## Finding a crystal of the desired band gap among crystals that contain sulfur

In this section, 9 crystals that contain sulfur were searched for one with a band gap of 3.9 eV to within 0.2 eV. The runs were made one after another with PBE0 in VASP 6.6.1. Relaxation of the crystal structures had been carried out earlier, with PBE.

The values of the mean atomic mass, known in advance for each candidate, are collected below.

| candidate | mean atomic mass (u) |
|---|---|
| NbAg3S4 (P-43m) | 68.09 |
| Pb2TeS (P-4m2) | 143.51 |
| Zn3Hg2Se2S3 (R3m) | 85.14 |
| HfSO5 (Pnma) | 41.51 |
| Li2MgSiS4 (Pmn2_1) | 24.31 |
| MgCd3Se2S2 (P3m1) | 72.95 |
| K3SbS4 (Cmc2_1) | 45.91 |
| MgHg3Te2S2 (P3m1) | 118.17 |
| HfTiS4 (Pc) | 59.10 |

For crystals that contain sulfur, earlier work had found that the band gap tended to be smaller when the mean atomic mass was higher. This served as a guide in choosing candidates.

For Li2MgSiS4, the first candidate, the band gap was 5.2 eV. The value lay above the target. The next candidate therefore had a higher mean atomic mass: K3SbS4, with 45.91 u, which gave 4.0 eV. With this, the crystal in question had been found, and the search concluded.